### Selecting films that contain lanthanum by density of states near the Fermi level

The search looks among 12 films that contain lanthanum for one with a density of states near the Fermi level of 0.79 states/eV per atom ± 0.07 states/eV per atom. Candidates are calculated one by one with PBE in VASP 6.6.1. Earlier calculations give the mean nearest-neighbour distance of each candidate, listed below.

| candidate | crystal structure | film | mean nearest-neighbour distance (Å) |
|---|---|---|---|
| LaZn(110) | CsCl type | 13.3 Å | 3.176 |
| LaAs(110) | rock salt | 10.9 Å | 3.016 |
| La2InNi2(101) | P4/mbm | 5.2 Å | 2.554 |
| La2CuSi(110) | P4/mmm | 7.7 Å | 3.058 |
| LaY2Te3(001) | – | 10 Å, Y at the surface | 3.076 |
| LaCuSbO(100) | P4/nmm | 4.1 Å | 2.397 |
| LaCo2SiGe(100) | I4mm | 6.0 Å | 2.391 |
| CaLa5(010) | C2/m | 5.6 Å | 3.581 |
| LaMn2Ge2(101) | I4/mmm | 3.8 Å | 2.561 |
| LaNiC2(010) | Amm2 | 9.1 Å | 1.834 |
| LaPdRuSn2(100) | I-4m2 | 4.5 Å | 2.589 |
| LaY2(0001) | – | 9 Å, Y at the surface | 3.547 |

Among films that contain lanthanum, a larger mean nearest-neighbour distance has mostly gone with a higher density of states near the Fermi level in earlier results, and the search uses this as a guide.

Candidate 1, CaLa5(010), yields 2.17 states/eV per atom.

Above target, so the search moves to La2InNi2(101), with a smaller mean nearest-neighbour distance (2.554 Å), and obtains 0.97 states/eV per atom.

A straight line through the last two results puts the target at a mean nearest-neighbour distance of about 2.400 Å. Of the remaining crystals, LaCuSbO(100) comes nearest (2.397 Å) and gives 0.78 states/eV per atom.

This crystal fits the requirement within the tolerance, which completes the search after three runs.